Using LDA in CP2K 2026.2, we search for the strain along [001] under uniaxial stress at which YNiSb (half-Heusler) has a volume per atom of 20.307 Å³, to within 0.030 Å³. Calculations are available only at -1.5, 0, +1.5 and +3 %.

Starting at 0 %, we obtain 19.927 Å³. It is known that stretching a crystal usually gives it more volume. As the result was too low, the search moved to +3 % and obtained 20.304 Å³. With this, the search for 20.307 Å³ is complete after two runs.